This workflow searches for the thickness of a film with (110) faces that brings the mean nearest-neighbour distance of SrB6 (Pm-3m) to 1.8709 Å (tolerance 0.0010 Å). Each run is an r2SCAN calculation in VASP 6.6.1. Only the settings 5.9, 8.9, 11.8 and 14.8 Å are available for runs in this workflow.

Starting at 11.8 Å gives a value of 1.8755 Å.

Since the value is too high and one run gives no sense of direction, 8.9 Å is tried next. The result is 1.8714 Å. This meets the target of 1.8709 Å within the tolerance, which concludes the search.